# Finding the thickness of a film with (11-20) faces at which BN (wurtzite) reaches a target surface energy

Finding the thickness of a film with (11-20) faces at which the surface energy of BN (wurtzite) is 2.078 J/m², within 0.005 J/m², took several PBE calculations in the unnamed plane-wave code, which I describe below. Runs are possible only at 5.1, 7.7, 10.2 and 12.8 Å, so that is the set of settings to choose from.

I started at 7.7 Å and got 2.158 J/m². Since the result was too high and one point alone gives no direction, I added a run at 12.8 Å, which came out at 2.167 J/m².

Moving to the other side, to 5.1 Å, was the next step, since the last one had gone the wrong way. The result there was 2.075 J/m². Since this lies within the tolerance, the search was complete after three runs.